Question: at what pressure is the lattice parameter b of Y2ScAlN4 (P2/m) equal to 3.2435 Å, within 0.0020 Å? Method: r2SCAN calculations with VASP 6.6.1. The choice is limited to 0, 2, 4 and 6 GPa, the only settings at which runs can be made.

At 0 GPa, the first result is 3.2591 Å. The current value is too high. Since pressure usually shortens the lattice parameters, we choose 4 GPa, and the result is 3.2398 Å. Since the target falls between the runs at 0 GPa and 4 GPa, the next run is at 2 GPa, in between: 3.2493 Å. The target of 3.2435 Å lies between the results for 2 GPa and 4 GPa, yet both miss the tolerance. We therefore report 4 GPa, the closer one, with 3.2398 Å. Drawing a line between the two results, we would reach the target near 3.2 GPa.